Task: among 10 films with (100) faces that contain molybdenum, find one with a surface energy of 3.492 J/m² (tolerance 0.060 J/m²). Method: r2SCAN, in the unnamed plane-wave code, one candidate per run.

Mean nearest-neighbour distance of the candidates, from earlier calculations:

| candidate | crystal structure | film | mean nearest-neighbour distance (Å) |
|---|---|---|---|
| NbW2Mo3(100) | C2/m | 4.7 Å | 2.60 |
| WMoSi4(100) | Cmmm | 11.4 Å | 2.54 |
| Mo2SiGe(100) | P2_1 | 14.8 Å | 2.49 |
| TiMo8(100) | I4/mmm | 9.4 Å | 2.61 |
| NbMo5(100) | P2/m | 8.3 Å | 2.58 |
| TiMoN(100) | Imma | 8.3 Å | 2.02 |
| HfTiMo2Si4(100) | C2/m | 6.3 Å | 2.44 |
| TaMo(100) | Cmmm | 9.7 Å | 2.68 |
| Ag2Mo3(100) | C2/m | 20.4 Å | 2.56 |
| W2MoSi4Ge2(100) | Fmm2 | 6.9 Å | 2.54 |

Among films with (100) faces that contain molybdenum, a larger mean nearest-neighbour distance has mostly gone with a higher surface energy in earlier results. The choice of candidate follows this trend. Starting with Mo2SiGe(100), the surface energy comes out as 1.926 J/m². The result falls short of the target. Next: TaMo(100), whose mean nearest-neighbour distance is larger (2.68 Å). Result: 3.494 J/m². This meets the target of 3.492 J/m², so the search ends with this crystal.